Locating a target band gap for ZrO2 (rutile) by varying the biaxial strain in the (001) plane

Calculations with CP2K, using PBE, are employed to determine the biaxial strain in the (001) plane at which the band gap of ZrO2 (rutile) equals 3.567 eV to within 0.004 eV. Structural relaxation had been carried out in advance with PBEsol. Calculations are, however, available only at -1, -0.5, 0, +0.5 and +1 %, so the answer must be drawn from these settings alone.

Starting at 0 %, one obtains 3.609 eV. The value exceeds the target. Since one run alone does not reveal the direction of change, a further calculation is performed at -0.5 %, yielding 3.634 eV. Taking the last two results to lie on a straight line gives an estimate of about +0.84 %, and the run is made at the nearest available setting, +1 %. It gives 3.564 eV. The target of 3.567 eV is thereby met to within the tolerance, and the search stops here.

The table that follows sets out all of these runs in the sequence in which they were performed.

| strain (%) | band gap (eV) |
|---|---|
| 0 | 3.609 |
| -0.5 | 3.634 |
| 1 | 3.564 |